The aim is to find, among 12 crystals that contain chlorine, one with a band gap of 6.11 eV, within 0.20 eV. Candidates are calculated one by one with PBE0@PBE in GPAW 26.7.0. The crystal structures were relaxed beforehand with r2SCAN.

Known mean atomic masses of the candidates:

| candidate | mean atomic mass (u) |
|---|---|
| La2C2BrN4Cl (Pm) | 47 |
| CaCl2 (Pnnm) | 37 |
| NaCl (rock salt) | 29 |
| K2GeSnCl6 (Pm) | 48 |
| Cs2GeSnCl6 (Pm) | 67 |
| Rb2AgSbCl6 (Fm-3m) | 61 |
| Cs2TeCl6 (Fm-3m) | 67 |
| Cs2SnI4BrCl (I4mm) | 112 |
| Cs2AgBiCl6 (Fm-3m) | 80 |
| PbHCl (P4/nmm) | 81 |
| Na3YCl6 (P2_1/c) | 37 |
| CsPbCl3 (cubic perovskite) | 89 |

The choice draws on earlier results for crystals that contain chlorine: there, a higher mean atomic mass usually comes with a smaller band gap.

The search starts with Cs2GeSnCl6, which gives 5.11 eV. Too low, so the search moves to a lower mean atomic mass and takes Rb2AgSbCl6 (61 u), which yields 2.93 eV. For Rb2AgSbCl6, the result moved away from the target. The mean atomic mass is only a rough guide, and another candidate comes next. Since the result lies below the target, NaCl comes next, with a lower mean atomic mass of 29 u. Its value is 7.30 eV. This is too high, so the next candidate has a higher mean atomic mass: La2C2BrN4Cl, at 47 u. It gives 6.08 eV. This crystal fits the target, and no further candidates are needed.